# Matching a wanted ionisation energy within films with (110) faces

The task is to find an ionisation energy of 5.83 eV, within 0.05 eV, among 10 films with (110) faces. Candidates are calculated one at a time using SCAN in GPAW. The crystal structures had been relaxed with PBEsol before these calculations. Earlier calculations already provide the band gap for every candidate, listed here.

| candidate | crystal structure | film | band gap (eV) |
|---|---|---|---|
| GaAs(110) | zinc blende | 4.0 Å | 1.762 |
| AlP(110) | zinc blende | 7.7 Å | 1.727 |
| GaSb(110) | zinc blende | 13.0 Å | 0.477 |
| Ga2InN3(110) | Cmc2_1 | 9.9 Å | 1.387 |
| SnSe(110) | rock salt | 8.4 Å | 0.842 |
| GaCuSe2(110) | I-42d | 11.9 Å | 1.171 |
| Ga2SbP(110) | – | 8 Å, Sb at the surface | 0.230 |
| GaP(110) | zinc blende | 3.8 Å | 2.108 |
| Ge(110) | diamond | 4.0 Å, H-capped | 2.074 |
| GaAgSe2(110) | I-42d | 8.4 Å | 1.742 |

Among films with (110) faces, a larger band gap has mostly gone with a higher ionisation energy in earlier results, and the search uses this as a guide.

1. The first candidate is Ga2SbP(110), and its ionisation energy comes out as 4.15 eV.
2. The result falls short of the target. We move to a larger band gap and take Ge(110) (2.074 eV), which yields 5.10 eV.
3. The value is short of the target, so we pick GaP(110), whose band gap is larger at 2.108 eV. The calculation gives 5.85 eV.

That meets the target of 5.83 eV within the tolerance. The search ends here, after three runs.